The aim is to find, among 14 crystals of space group R3m, one with a density of 4.44 g/cm³ (tolerance 0.20 g/cm³). Each candidate is calculated in turn with PBEsol in VASP.

Each candidate with its known mean atomic mass:

```
candidate  mean atomic mass (u)
GeSb2Te4                    118
Si7Ge                        34
Al2O3                        20
Ga2PN                        46
MoS2                         53
CsMgBiO3                     69
LiCl                         21
GaAs                         72
CuCl                         49
In8Sb3As5                   104
BaTiO3                       47
GaAlAs2                      62
BiO                         112
HfO2                         70
```

Earlier results show that, for crystals of space group R3m, the density is mostly higher when the mean atomic mass is higher. This guides which candidate comes next. First up is In8Sb3As5: 5.62 g/cm³. Since the value is too high, we pick GaAs with its lower mean atomic mass (72 u) and obtain 5.63 g/cm³. Contrary to the rule of thumb, GaAs moved the result away from the target. The mean atomic mass alone does not decide, and the search continues. Since the value is too high, we pick MoS2 with its lower mean atomic mass (53 u) and obtain 4.97 g/cm³. From a straight line through the last two points, the mean atomic mass should be near 38 u. We choose Si7Ge, with 34 u, and obtain 2.74 g/cm³. Too low. Next is CuCl, with the higher mean atomic mass of 49 u, giving 4.42 g/cm³. That matches 4.44 g/cm³ within tolerance, and this crystal is the one looked for, found after five runs.